**Searching crystals of space group R-3m for a target density**

We look among 13 crystals of space group R-3m for a density of 10.80 g/cm³, within 0.40 g/cm³. The density is computed for a single candidate at a time, using r2SCAN in the unnamed code.

We already know the mean atomic mass of all candidates. Here it is.

| candidate | mean atomic mass (u) |
|---|---|
| MgO | 20 |
| Ba2SeO | 92 |
| ZnSnN2 | 53 |
| Ca2SeO | 44 |
| Re | 186 |
| SrRe | 137 |
| Sr2TeO | 80 |
| Ta | 181 |
| CaCdF4 | 38 |
| AuSi | 113 |
| InP3 | 52 |
| CaHF2 | 20 |
| Cr | 52 |

For crystals of space group R-3m, earlier results point one way. When the mean atomic mass is higher, the density is mostly higher too. That helps decide which candidate to try.

The first candidate is InP3. Its density comes out at 4.22 g/cm³. To bring the value up, we need a higher mean atomic mass. AuSi has 113 u and gives 10.98 g/cm³. That is close enough to 10.80 g/cm³. The search among the crystals ends here.